Looking for the pressure that gives Hf3SiO8 (P2/m) a lattice parameter a of 4.62 Å (within 0.01 Å). Using PBEsol in Quantum ESPRESSO. Settings are limited to 0, 4, 8 and 12 GPa. Other values cannot be run.

Run 1, at 0 GPa, gives 4.65 Å. So far the value is too high. We know that pressure usually shortens the lattice parameters. That points to 4 GPa, which gives 4.62 Å. This is within the tolerance of the target. The search ends.